Among 10 crystals that contain gallium, one with a formation energy of -0.7168 eV/atom (within 0.0500 eV/atom) is sought. Candidates are calculated one after the other with PBEsol in VASP 6.6.1.

Earlier calculations provide mean nearest-neighbour distance for all candidates, as summarised below.

| candidate | structure | mean nearest-neighbour distance (Å) |
|---|---|---|
| ScGaCu2Se4 | I-4 | 2.423 |
| Sc2Al2GaN5 | R-3m | 2.115 |
| Ga2TeSe2 | P1 | 2.435 |
| Ga4Pt | Ccce | 2.563 |
| Y2GaInN4 | P4/mmm | 2.257 |
| Nb5CrGa2 | P-4m2 | 2.580 |
| Li3AlGa2SO5 | P1 | 1.980 |
| Al5Ga2InAs6P2 | Pm | 2.426 |
| Ga4InSb3As2 | I-4m2 | 2.574 |
| GaP | WC type | 2.577 |

For crystals that contain gallium, earlier results show that a larger mean nearest-neighbour distance mostly goes with a higher formation energy. This was used to guide the choice. Starting with Y2GaInN4, a value of -0.8142 eV/atom is found. Too low a value is obtained, so the search moves to a larger mean nearest-neighbour distance. ScGaCu2Se4, at 2.423 Å, gives -0.6875 eV/atom. The search therefore stops here, since this is the crystal that was sought.